Worked exercise: using SevenNet-l3i5+D3(BJ) in SevenNet, determine the share of Se replaced by S for which the density of Bi2Se3 (R-3m) equals 7.247 g/cm³ to within 0.040 g/cm³. Only the settings 0, 16.7, 50, 83.3 and 100 % can be computed. Intermediate values are not available.

Starting at 83.3 %, the result is 6.967 g/cm³. The result falls short of the target, and one run gives no sense of direction, so the next trial is at 16.7 %. It returns 7.548 g/cm³. From a linear estimate, about 51 % should hit the target. The closest available setting is 50 %, and its result is 7.244 g/cm³. This is within the tolerance, so the search stops here.